## Searching crystals of space group Cc for a target band gap

The question is which of 12 crystals of space group Cc has a band gap of 1.570 eV, within 0.100 eV. We calculate the band gap one candidate at a time with PBEsol in VASP. We already have the mean nearest-neighbour distance of every candidate from earlier calculations. The table sums it up.

\begin{tabular}{lr}
\hline
candidate & mean nearest-neighbour distance (Å) \\
\hline
SiC & 1.750 \\
HfSiN2O & 1.726 \\
Li2CS2O & 1.674 \\
GaIn2Sb3 & 2.708 \\
AlGaPbO4 & 1.852 \\
In2S3 & 2.457 \\
TaNb3P4 & 2.515 \\
AlAgSeS & 2.354 \\
MgZn3Hg2Se6 & 2.487 \\
SnSiO4 & 1.678 \\
BiSbSe3 & 2.718 \\
ZnBeCdTe3 & 2.528 \\
\hline
\end{tabular}

Earlier results for crystals of space group Cc show that a larger mean nearest-neighbour distance mostly goes with a smaller band gap. We use that to guide the choice. First up is MgZn3Hg2Se6, with a band gap of 0.489 eV. Since the value is too low, we try In2S3, which has a smaller mean nearest-neighbour distance of 2.457 Å. Result: 1.550 eV. This is the crystal we were looking for, so the search stops after two runs.